To settle which biaxial strain in the (001) plane yields a density of 15.57 g/cm³ for CeIr3B (Pm-3m), within 0.02 g/cm³, a series of MACE-MPA-0 calculations was run in MACE. Runs are available at -2.4, -1.6, -0.8 and 0 % and at no other settings.

The first run, at -0.8 %, gives 15.71 g/cm³.

It is known that stretching a crystal usually lowers its density. Since the value found so far is too high, the search shifts accordingly to 0 %, where the result is 15.57 g/cm³.

The result sits close enough to the target to count as a hit, and the search finishes after two runs.